**Search among crystals of space group Cmmm for a chosen mean nearest-neighbour distance**

PET-OMat-S calculations in UPET are used to find, among 11 crystals of space group Cmmm, one with a mean nearest-neighbour distance of 1.9742 Å. A result within 0.0300 Å counts as a match. Candidates are calculated one by one. The mean atomic mass of each candidate is already known and listed below.

```
candidate,mean atomic mass (u)
TiCoNi2Si8,37.4
Y2AlGaPd8,93.8
TiNbCr2O8,31.1
TiW3,149.8
Y2AlGaPt8,152.9
Y2AlGaNi8,62.0
TiWN,81.9
Y2Sc5InN8,39.3
YZr2InN4,55.3
Al4RuMo,50.8
AlGa4InN6,42.1
```

Among crystals of space group Cmmm, those with a higher mean atomic mass mostly have a larger mean nearest-neighbour distance. The search uses this as a guide. The search starts with YZr2InN4. The result is 2.3242 Å. Above the target. The search turns to TiNbCr2O8, whose mean atomic mass is 31.1 u, a lower value. Its result is 1.9769 Å. This crystal is the match. The search took two runs.